The aim was to find the pressure at which the lattice parameter a of Mg3Zn2O5 (R-3m) came to 2.973 Å, within 0.002 Å. The runs used PET-OMAD-S+D3(BJ) in UPET. Only a fixed set of settings was available for the simulations: 0, 2, 4 and 8 GPa.

At 4 GPa, the starting point, the result was 2.954 Å. With the current value too low, the search drew on a basic fact: pressure usually shortens the lattice parameters. Following it, the next run was made at 2 GPa and gave 2.964 Å. Fitting a straight line to the last two runs gave an estimate of about 0.2 GPa. The closest available setting was 0 GPa, and it yielded 2.974 Å. With that, the target of 2.973 Å was met, and the search stopped.